Among 8 crystals that contain selenium, the question is which has a band gap of 0.423 eV, within 0.030 eV. To answer it, candidates are calculated in turn with PBE+D4 in CP2K. All structures were first relaxed with PBE+D3(BJ). Only then were the listed properties calculated, with a different method.

Before the search begins, the mean atomic mass is already available for every candidate, as shown below.

```
candidate   structure  mean atomic mass (u)
BiSe            P-3m1                143.98
Ga4TeSe3         P3m1                 80.43
GaIn3Se3S          Pm                 85.39
GaSe         P6_3/mmc                 74.35
Sb2SeSI2       Pmn2_1                101.39
As4Se3S3           Cm                 63.28
BiSe           P2_1/c                143.98
AlGa2InSe4       P3m1                 74.64
```

Earlier data on crystals that contain selenium show a tendency that helps here. Those with a higher mean atomic mass mostly have a smaller band gap, and the next candidate is chosen accordingly. For As4Se3S3, the first candidate, the calculated band gap is 0.751 eV. That is too high, so the next candidate has a higher mean atomic mass: GaIn3Se3S, with 85.39 u. It gives 0.442 eV. That is within the tolerance of the target, and this crystal is the one we wanted.